Locating the pressure at which Zn5CdO6 (P3m1) attains a required lattice parameter a

This section describes a search for the pressure at which the calculated lattice parameter a of Zn5CdO6 (P3m1) equals 3.2441 Å within 0.0060 Å. All runs used PBE as implemented in VASP. Runs are available at 0, 4, 8, 12 and 16 GPa and at no other settings.

A calculation at 8 GPa gives a value of 3.2598 Å. The current value is too high. As pressure usually shortens the lattice parameters, the appropriate next setting is 12 GPa, and this yields 3.2297 Å. Although the target of 3.2441 Å is bracketed by the results for the adjacent settings 8 GPa and 12 GPa, both lie outside the tolerance. Of the two, 12 GPa gives the closer value, 3.2297 Å. Linear interpolation suggests that the target would be reached at roughly 10.1 GPa.